This entry documents a search for the strain along the line at right angles to a shortest lattice vector under uniaxial stress at which In8Te2Se5S (single layer) attains an electron affinity of 4.126 eV (tolerance 0.010 eV), using HSE06@PBE in GPAW. Structural relaxation was carried out separately, with PBEsol, before the properties were computed. The search is restricted to the computed settings, namely -3, -1.5, 0, +1.5 and +3 %.

Starting at 0 %, the value obtained is 3.968 eV. Being too low, the result calls for a second run. With no direction known from one run, −1.5 % is chosen, giving 3.905 eV. From the last two points, a linear estimate puts the target at roughly +3.8 %. The nearest setting is +3 %, where the result is 4.127 eV. This value lies within the tolerance of the target, and the search stops after three runs.

The following table gives all runs described above, in the order in which they were made.

```
strain (%),electron affinity (eV)
0,3.968
-1.5,3.905
3,4.127
```